## Among crystals that contain cadmium, a crystal with the wanted volume per atom

We want to find which of 11 crystals that contain cadmium has a volume per atom of 26.895 Å³, within 0.900 Å³. We calculate the volume per atom for one candidate at a time with B1WC in VASP 6.6.1.

Each candidate comes with a known mean atomic mass, listed in the table below.

\begin{tabular}{lrr}
\hline
candidate & structure & mean atomic mass (u) \\
\hline
CdTe & wurtzite & 120.00 \\
ZnCd5O6 & P31m & 60.29 \\
CdTe & zinc blende & 120.00 \\
ZnCdSn2O6 & R3 & 51.12 \\
MnCdTe2 & P-4m2 & 105.64 \\
CdO & wurtzite & 64.20 \\
HgCdTe2 & P3m1 & 142.05 \\
Zn2CdO3 & Cmc2\_1 & 48.53 \\
ZnCdO2 & Cm & 52.45 \\
CdSnO3 & R3c & 55.82 \\
ZnCd3TeSe2S & Amm2 & 90.03 \\
\hline
\end{tabular}

The choice follows a trend from earlier results. In crystals that contain cadmium, the volume per atom is mostly larger when the mean atomic mass is higher.

For the first candidate, Zn2CdO3, we obtain 12.966 Å³.

The value falls short of the target. We therefore try ZnCd3TeSe2S, which has a higher mean atomic mass of 90.03 u, and obtain 26.970 Å³.

The search stops here, after two runs, because this crystal meets the target closely enough.